This section follows a search for the share of B replaced by Al at which the density of BN (zinc blende) equals 3.237 g/cm³ within 0.010 g/cm³, using PBEsol in Quantum ESPRESSO. The calculations can only be run at the following settings: 0, 25, 50, 75 and 100 %.

We start at 25 % and obtain 3.438 g/cm³. That is too high, and a single run does not show which way to move, so a second run follows at 75 %. It gives 3.319 g/cm³.

The direction is right, but the target has not been reached. The next run, at 100 %, yields 3.240 g/cm³. This result is close enough to the target of 3.237 g/cm³, and the search stops after three runs.